### Target longitudinal speed of sound search across crystals that contain copper

Goal: find which of 9 crystals that contain copper has a longitudinal speed of sound of 4.48 km/s, within 0.08 km/s. We calculate the longitudinal speed of sound one candidate at a time with MACE-MPA-0 in MACE 0.3.16. The mean nearest-neighbour distances of the candidates come from earlier calculations and are listed below.

| candidate | structure | mean nearest-neighbour distance (Å) |
|---|---|---|
| Co2Cu2Ag | C2/m | 2.5136 |
| NiCu2Sn | Cmcm | 2.5830 |
| Ti3CuAgP6TeO24 | R3 | 1.6386 |
| NiCuPd4Sn2 | Pmmm | 2.7281 |
| Al2CuAgS4 | I-4 | 2.3218 |
| HfCu | CsCl type | 2.7980 |
| Ba2LaInCu2O7 | Pmm2 | 2.1692 |
| In2NiCu | P2/m | 2.6420 |
| TiAl2Cu | P4/mmm | 2.7180 |

Within crystals that contain copper, earlier results show that a larger mean nearest-neighbour distance mostly means a lower longitudinal speed of sound. The search relies on this rule for these crystals only. We start with Ti3CuAgP6TeO24 and get 6.09 km/s. Above target, so a larger mean nearest-neighbour distance is next: Ba2LaInCu2O7 (2.1692 Å) gives 4.83 km/s. The linear estimate from the last two results points to a mean nearest-neighbour distance near 2.3166 Å. The closest remaining candidate is Al2CuAgS4, at 2.3218 Å. Result: 5.17 km/s. This does not fit the rule of thumb: Al2CuAgS4 lands further from the target. Other things besides the mean nearest-neighbour distance matter, so we keep searching. We need a lower value and turn to NiCu2Sn, with a larger mean nearest-neighbour distance of 2.5830 Å. It returns 4.46 km/s. That matches 4.48 km/s, and the search ends with this crystal after four runs.